**Finding the strain along [0001] under uniaxial stress at which Ti3GeO8 (P312) reaches a chosen band gap**

This part asks at which strain along [0001] under uniaxial stress the band gap of Ti3GeO8 (P312) comes to 5.262 eV, with a tolerance of 0.006 eV. To answer this, calculations were run with HSE06 in VASP 6.6.1. Before these calculations, the crystal structures were relaxed with PBEsol, which is another method. Calculations can only be carried out at the following settings: -4.5, -3, -1.5 and 0 %.

At 0 %, the first calculation gives 5.134 eV. Since the first result was too low and it came from the setting at the very end of the range, the search had to move in the only direction left. This led to −1.5 %, which gave 5.192 eV. Following a straight line through the last two points, the target should be reached at about −3.3 %. At −3 %, the closest setting available, the result is 5.242 eV. The change went the right way without reaching the target. Going further, to −4.5 %, gives 5.261 eV. This result is close enough to the target of 5.262 eV, and the search stops after four runs.